Using SevenNet-0 in SevenNet, we look for the strain along [010] under uniaxial stress at which the volume per atom of Al4Ni3Pt (Pm) comes to 12.962 Å³, with a tolerance of 0.005 Å³. Our runs are limited to the settings 0, +1, +2 and +3 %.

The first run, at 0 %, gives 12.864 Å³.

So far the result is too low. We know that stretching a crystal usually gives it more volume. This points to +1 %, which yields 12.891 Å³.

From a linear estimate based on the last two runs, we expect the target near +3.6 %. We run at +3 %, the closest available setting, and obtain 12.960 Å³.

The result falls within the tolerance, so no further run is needed.